Goal: a minimum direct gap of 4.6 eV (tolerance 0.1 eV) among 9 crystals of two elements. Method: mBEEF in VASP, one candidate per run. All structures used here had first been relaxed with HSE06.

For every candidate, the mean atomic mass was known beforehand. It is listed below.

```
candidate     structure  mean atomic mass (u)
TiO2               Pnma                 26.62
In2S3                Cc                 65.16
ZnTe             P6_422                 96.49
TeO2           P4_12_12                 53.20
ZrO2             Pca2_1                 41.07
ZnSe                R3m                 72.18
HfO2             P2_1/c                 70.16
Li2O       antifluorite                  9.96
ZnS              P6_3mc                 48.72
```

Earlier results for crystals of two elements show that those with a higher mean atomic mass mostly have a smaller minimum direct gap. I use this to guide the choice.

My first calculation was for ZnTe. It gave 0.8 eV.

Since the value falls short of the target, I took ZrO2, whose mean atomic mass is lower at 41.07 u. The result was 4.6 eV.

This is the crystal the search was meant to find, and no further candidates need checking.